Tuning of AlInO3 (R32) toward a target volume per atom by means of the strain along [1-100] under uniaxial stress

The aim is to identify the strain along [1-100] under uniaxial stress for which the volume per atom of AlInO3 (R32) equals 10.677 Å³ to within 0.004 Å³. This is addressed by calculations with VASP 6.6.1 at the PBEsol level. The settings accessible to the calculations are restricted to 0, +0.75, +1.5 and +2.25 %.

The initial run is performed at +0.75 % and gives 10.619 Å³. It is known that stretching a crystal usually gives it more volume. With the value so far too low, +1.5 % was therefore calculated next, giving 10.647 Å³. Assuming a linear dependence between the last two points, the target would be reached at about +2.30 %. At +2.25 %, the nearest setting available, 10.676 Å³ is obtained. Since the deviation from 10.677 Å³ is within the tolerance, this setting was accepted and the search was terminated after three runs.